We are looking among 11 crystals that contain gallium for one with a minimum direct gap of 0.485 eV, give or take 0.100 eV. Each candidate is calculated separately with PBE+D3 in Quantum ESPRESSO 7.5. The crystal structures were relaxed beforehand with PBE, a different method from the one used here.

The mean atomic mass of each candidate is already known and listed here.

| candidate | structure | mean atomic mass (u) |
|---|---|---|
| GaAlN2 | P-4m2 | 31.18 |
| Al2GaInO6 | R3 | 33.45 |
| Al2Ga2InAs5 | Imm2 | 68.28 |
| InGaZnO4 | R3m | 44.85 |
| GaInP2 | P-4m2 | 61.62 |
| GaAlSb2 | R3m | 85.06 |
| Al2GaInN4 | Pm | 36.82 |
| GaN | wurtzite | 41.87 |
| AlGaIn2AsP3 | Pmm2 | 61.77 |
| LuAl2GaO6 | R3 | 39.47 |
| Al6GaAs7 | R3m | 54.00 |

The choice follows a trend seen for crystals that contain gallium. Earlier results show that a higher mean atomic mass mostly comes with a smaller minimum direct gap.

The first calculation, for Al6GaAs7, gives a minimum direct gap of 1.192 eV. Too high, which points to a higher mean atomic mass. GaInP2, at 61.62 u, gives 0.747 eV. From the last two results, a straight line gives a mean atomic mass of about 66.11 u. Closest among the rest is Al2Ga2InAs5 at 68.28 u, which gives 0.429 eV. The search stops with this crystal, since it is the one we were looking for.